This search determines the pressure that brings the lattice parameter c of Al4CuRh (P4/mmm) to 5.471 Å (tolerance 0.002 Å). Each run is a PET-OMat-S calculation in UPET 0.3.1. Runs are available only at 0, 2.5, 5 and 10 GPa.

Run 1 at 5 GPa: 5.446 Å. The current value is too low, and pressure usually shortens the lattice parameters. This points to 0 GPa as the next setting. It gives 5.477 Å.

With the target bracketed by 0 GPa and 5 GPa, the setting 2.5 GPa between them comes next. It yields 5.466 Å. No setting meets the target. The neighbours 0 GPa and 2.5 GPa bracket 5.471 Å without either falling within the tolerance. 2.5 GPa comes closest, at 5.466 Å, and linear interpolation places the target near 1.4 GPa.

For reference, the runs are listed below in the order performed.

```
pressure (GPa),c (Å)
5,5.446
0,5.477
2.5,5.466
```